Searching crystals that contain phosphorus for a wanted shear modulus

The goal is a shear modulus of 34 GPa, within 1 GPa. There are 10 crystals that contain phosphorus to choose from, and each is calculated with PET-MAD-S 1.6+D3(BJ) in UPET only when needed.

Earlier calculations give the formation energy of each candidate, listed in the table below.

| candidate | structure | formation energy (eV/atom) |
|---|---|---|
| Al2InP3 | I-4m2 | -0.583 |
| ZnAlPS | R3m | -0.902 |
| In3SbAsP | P3m1 | -0.273 |
| Al7GaP8 | R3m | -0.694 |
| Ga3In2As4P | R3m | -0.396 |
| LiHgP | half-Heusler | -0.354 |
| AlGa4Sb3AsP | P1 | -0.302 |
| GaIn2SbP2 | P3m1 | -0.280 |
| In5Sb3P2 | R3m | -0.214 |
| Zn2PI | R3m | -0.458 |

In earlier results for crystals that contain phosphorus, crystals with a higher formation energy mostly show a lower shear modulus. That is the rule used here to select candidates.

First, Al2InP3 is calculated, giving 41 GPa. The result is too high, so the search moves to a higher formation energy. For Ga3In2As4P, with -0.396 eV/atom, the value is 35 GPa. The search among the candidates therefore ends with this crystal, whose result lies within the tolerance.